The minimum direct gap of Ge2SiN4 (Cc) should come to 4.00 eV, within 0.03 eV. The question is which biaxial strain in the (100) plane achieves this. Runs with HSE06@PBE in GPAW 26.7.0 are used to find out. All structures had first been relaxed with PBEsol. Only -1.5, 0, +1.5 and +3 % can be used. Other settings are not available for runs.

At 0 %, the first calculation gives 4.25 eV. The value is too high. With only one run, the right direction is unclear. The second run, at +1.5 %, gives 4.02 eV. The target is met. The search ends here, after two runs.